A density of 5.89 g/cm³, within 0.01 g/cm³, was sought for ZrSnO3 (R3m) by varying the biaxial strain in the (0001) plane. All runs were performed with r2SCAN in the unnamed plane-wave code. Calculations can be performed only at the following settings: -1, -0.5, 0, +0.5 and +1 %.

The calculation at 0 %, the first of the series, gave 5.83 g/cm³. Because stretching a crystal usually lowers its density, a value that is too low indicates on which side the next setting should lie. Accordingly, -0.5 % was tried, with a result of 5.86 g/cm³.

By a linear estimate, the target is reached at about -1.00 %. The run at the nearest setting, -1 %, yielded 5.89 g/cm³. The target is thus reached at -1 %, with 5.89 g/cm³.